We want the pressure at which SiSn2C (R3m) has a mean nearest-neighbour distance of 2.132 Å, to within 0.002 Å, and we find it with rev-vdW-DF2 calculations in VASP. The possible settings are 0, 2, 4 and 6 GPa. Runs at other values are not an option.

The search opens at 0 GPa, with a result of 2.162 Å. With the current value too high, we can use a simple physical fact. Pressure usually brings the atoms closer together. Following this, the search moves to 2 GPa and obtains 2.150 Å. That step went the right way but not far enough, so the next run is at 6 GPa, further on. It gives 2.128 Å. The target sits between what 2 GPa and 6 GPa gave, so the next run goes in between, at 4 GPa, and yields 2.139 Å. Neither 4 GPa nor 6 GPa works. These neighbouring settings give results on either side of the target of 2.132 Å, but both fall outside the tolerance. The best we can do is 6 GPa, which gives 2.128 Å, while a straight line between the two results crosses the target at about 5.3 GPa.

Here is the full list of runs, set out in the order in which they were made.

```
pressure (GPa),mean nearest-neighbour distance (Å)
0,2.162
2,2.150
6,2.128
4,2.139
```